# Finding the strain along [0001] under uniaxial stress that gives CoPdSi4 (R-3m) a target mean nearest-neighbour distance

This page tracks a search for the strain along [0001] under uniaxial stress that brings the mean nearest-neighbour distance of CoPdSi4 (R-3m) to 2.3232 Å within 0.0007 Å, with each run done in SIESTA at the AM05 level. The calculations can only be carried out at -3, -2, -1 and 0 %, so the answer has to come from among these settings.

The search begins at 0 %, where the value is 2.3248 Å. Our current value is too high. Physics points the way here: stretching a crystal usually moves its atoms apart. Following that, we moved to -1 % and obtained 2.3211 Å. No available setting gives a result within the tolerance. The target, 2.3232 Å, falls between what -1 % and 0 % produce, and these two are neighbours in the range. Of them, 0 % comes closest at 2.3248 Å. Interpolating linearly between the two results puts the target at roughly -0.4 %.